Screening films with (11-20) faces for a given ionisation energy

The aim was to find, among 10 films with (11-20) faces, a crystal whose ionisation energy is 5.333 eV to within 0.070 eV. Each candidate was calculated separately using HSE03 in VASP. Before these calculations, the structures were relaxed with a different method, PBE. Earlier calculations provide the band gap for every candidate, as shown in the following table.

| candidate | crystal structure | film | band gap (eV) |
|---|---|---|---|
| SiGe(11-20) | P3m1 | 7.9 Å, H-capped | 1.7 |
| ScCuTe2(11-20) | P3m1 | 8.5 Å | 1.6 |
| TiSiC2(11-20) | R3m | 8.0 Å | 1.2 |
| SiC(11-20) | P-6m2 | 6.2 Å | 1.2 |
| SiC2(11-20) | P3m1 | 5.9 Å | 0.8 |
| AlGa2SbP2(11-20) | P3m1 | 4.1 Å | 2.3 |
| Cd2SeS(11-20) | – | 8 Å, Se at the surface | 2.5 |
| ZnCdO2(11-20) | P3m1 | 6.9 Å | 2.0 |
| AlIn2Sb2As(11-20) | P3m1 | 9.0 Å | 1.3 |
| BeSe(11-20) | wurtzite | 3.7 Å | 4.6 |

Earlier results for films with (11-20) faces show that those with a larger band gap mostly also have a higher ionisation energy, and this is used to guide the choice of candidates.

The first candidate is Cd2SeS(11-20), with a calculated ionisation energy of 6.474 eV.

The value is too high. Moving to a smaller band gap, the next candidate was SiC2(11-20), with 0.8 eV, and it gave 5.360 eV.

This is the crystal in question, and the search ends after two runs.